# Screening crystals of three elements for a given minimum direct gap

We searched 9 crystals of three elements for one with a minimum direct gap of 0.931 eV, to within 0.060 eV. Candidates were calculated one after the other with rev-vdW-DF2 in VASP.

The following table lists the volume per atom of each candidate, taken from earlier calculations.

| candidate | structure | volume per atom (Å³) |
|---|---|---|
| MgGa2H8 | P-3m1 | 12.5 |
| MgGeO2 | Cmc2_1 | 12.0 |
| W2Te3Se | C2/m | 24.4 |
| SrTiO3 | P4mm | 12.0 |
| MgPb3O4 | I4mm | 19.5 |
| In5BiSe9 | Cm | 26.4 |
| V2Sn3O8 | C2 | 15.5 |
| HfSeS | P3m1 | 23.4 |
| ZrSiC2 | P6_3mc | 13.3 |

Among crystals of three elements, a larger volume per atom mostly goes with a smaller minimum direct gap, according to earlier results. This guides which candidate to try next.

Starting with MgPb3O4, we obtain a minimum direct gap of 2.235 eV. Since the result is too high, we moved to a larger volume per atom and calculated In5BiSe9 (26.4 Å³), obtaining 0.925 eV. This crystal is the one we were looking for, and the search ends here.